## Control of the lattice parameter c of Li2TaNbO6 (Amm2) by the pressure

Which pressure gives Li2TaNbO6 (Amm2) a lattice parameter c of 7.253 Å, within 0.060 Å? Runs with PBEsol in VASP settle the question. Calculations are available only at the following settings: 0, 5, 10 and 20 GPa.

The run at 0 GPa comes first and gives 7.539 Å. It is known that pressure usually shortens the lattice parameters. As the value is too high, the search moves to 5 GPa and obtains 7.248 Å. The result meets the target of 7.253 Å within the tolerance, so no further run is needed. The search took two runs.